For AlBN2 (Cm), we look for the share of Al replaced by In giving a density of 4.007 g/cm³, accepting results within 0.100 g/cm³. The calculations use PBEsol in VASP. Only the settings 0, 33.3, 66.7 and 100 % are available for runs in this workflow.

Starting at 66.7 % gives a value of 4.848 g/cm³.

The result exceeds the target. To establish the direction, a further run is made at 33.3 %, returning 4.043 g/cm³. The result is close enough to 4.007 g/cm³, and the search stops here after two runs.